For AlIn2Sb2As (P3m1), the volume per atom should reach 32.5 Å³, give or take 0.1 Å³. The setting varied is the biaxial strain in the (0001) plane, and each run uses PET-OMat-S in UPET 0.3.1. Runs are available only at the following settings: 0, +1, +2 and +3 %.

The first run, at 0 %, gives 32.1 Å³. So far the result is too low. It is known that stretching a crystal usually gives it more volume, which points the search toward +1 %. That run gives 32.5 Å³. That falls within the tolerance, which completes the search in two runs.